The aim is a density of 7.59 g/cm³ for AlWO4 (Cmmm), within 0.02 g/cm³. The biaxial strain in the (001) plane required is searched for with r2SCAN-L in VASP. No settings other than -0.75, 0, +0.75 and +1.5 % were considered in the runs.

At 0 %, the first run yields 7.62 g/cm³. So far the value is too high. +0.75 % is tried next, since stretching a crystal usually lowers its density. It gives 7.54 g/cm³. No available setting gives a value within the tolerance. The target of 7.59 g/cm³ lies between the results for 0 % and +0.75 %, which are neighbours. Of these, 0 % is closer, at 7.62 g/cm³, and a linear estimate places the target at about +0.28 %.